**ScAlIn2O6 (Cm): setting the minimum direct gap by adjusting the strain along [100] under uniaxial stress**

You wanted to know what strain along [100] under uniaxial stress brings the minimum direct gap of ScAlIn2O6 (Cm) to 2.12 eV, give or take 0.01 eV. I ran LDA calculations in CP2K to find out. The crystal structures themselves come from an earlier relaxation with PBE. We can run at -3, -2, -1 and 0 %, but not at anything in between or beyond those.

At 0 %, the starting point, the result was 2.07 eV. The opening run took the setting at one limit of the range and fell short. Every remaining candidate therefore lay on one side, and -2 % came next, giving 2.17 eV.

A straight line through the last two runs reaches the target at about -1.0 %. The nearest available setting is -1 %, which gave 2.12 eV. That falls within the tolerance, so no further runs were needed.

For reference, here are all the runs described above, in the order I did them.

| strain (%) | minimum direct gap (eV) |
|---|---|
| 0 | 2.07 |
| -2 | 2.17 |
| -1 | 2.12 |